### Candidates from crystals that contain hafnium with a required band gap

This search goes through 14 crystals that contain hafnium to find one with a band gap of 2.71 eV within 0.03 eV. The calculations use PBE0@PBE in GPAW 26.7.0, one crystal at a time. Before these calculations, all structures were relaxed with r2SCAN+D3(BJ). To guide the choice, the table below gives the known mean atomic mass of every candidate.

| candidate | structure | mean atomic mass (u) |
|---|---|---|
| HfPtSe2S2 | Pm | 99.3 |
| HfS3 | P2_1/m | 68.7 |
| HfS2 | CdI2 type | 80.9 |
| ZrHf4Se10 | C2/m | 106.3 |
| Hf4SeS7 | P3m1 | 84.8 |
| HfSe2 | CdI2 type | 112.1 |
| HfPtSe2S2 | P3m1 | 99.3 |
| ZrHf2Se4S2 | Cm | 92.0 |
| Hf2SeS3 | Cm | 88.7 |
| ZrHf3Se8 | C2/m | 104.9 |
| Hf3Se5S | P31m | 106.9 |
| HfSnSe2S2 | P3m1 | 86.5 |
| Zr2Hf3SeS9 | Cm | 72.4 |
| Hf2Se3S | Pm | 104.3 |

Among crystals that contain hafnium, a higher mean atomic mass has mostly gone together with a smaller band gap in earlier results. The search uses this as a guide. For Hf3Se5S, the first crystal calculated, the result is 2.04 eV. That is below the target, so we choose HfS2, whose mean atomic mass of 80.9 u is lower. It gives 2.61 eV. From a linear estimate through the last two results, the target lies near a mean atomic mass of 76.3 u. The closest remaining candidate is Zr2Hf3SeS9, at 72.4 u, which gives 2.38 eV. The result for Zr2Hf3SeS9 moved away from the target, against the rule of thumb. The mean atomic mass is evidently not all that counts, and the search continues. Since the value is too low, the next candidate is HfS3, with a lower mean atomic mass of 68.7 u. Its result is 2.72 eV. This crystal therefore meets the requirement, which completes the search.